### Picking out a crystal with the right band gap from crystals of space group Pm that contain nitrogen

Our goal is a crystal with a band gap of 1.907 eV, within 0.100 eV, chosen from 14 crystals of space group Pm that contain nitrogen. The calculations use LDA in Quantum ESPRESSO 7.5, and we run them for one candidate at a time. Before these calculations, the crystal structures had been relaxed with PBE. For each candidate, the mean atomic mass is already available. The table below lists it.

```
candidate     mean atomic mass (u)
AlGaIn6N8                    56.11
Si2GeSn3N8                   42.64
ZrSi2N4                      29.06
GaAl3N4                      25.84
Al3BP2N2                     22.71
Nb3Al3N8                     33.69
Sc4Ga3BN8                    31.99
ScAl2GaN4                    28.08
Al3InP2N2                    35.72
HfTiCN                       63.09
ZrSi2GeSn2N8                 40.68
Nb3Al2GaN8                   36.75
V3In3N8                      43.52
Zr3Si2GeN8                   36.75
```

Earlier results for crystals of space group Pm that contain nitrogen show that those with a higher mean atomic mass mostly have a smaller band gap. We can use this to guide our choice among the candidates.

Our first choice is Si2GeSn3N8, and the calculation gives 0.981 eV.

Too low, so next comes Sc4Ga3BN8 with a lower mean atomic mass of 31.99 u, giving 1.912 eV.

This falls within the tolerance, so the search is complete after two runs, and this crystal is our answer.